Finding the biaxial strain in the (0001) plane that gives CuAuSn2 (R3) the wanted density

The target is a density of 9.605 g/cm³ for CuAuSn2 (R3), within 0.020 g/cm³, and the setting to be found is the biaxial strain in the (0001) plane. All runs use r2SCAN in GPAW. The available settings are limited to -1, 0, +1 and +2 %, and no runs are possible between or beyond them.

Starting at 0 %, the calculation gives 9.887 g/cm³. So far the result is too high. It is known that stretching a crystal usually lowers its density, and this points to +2 % as the next setting. That run gives 9.615 g/cm³. With this result inside the tolerance, the search for 9.605 g/cm³ is complete after two runs.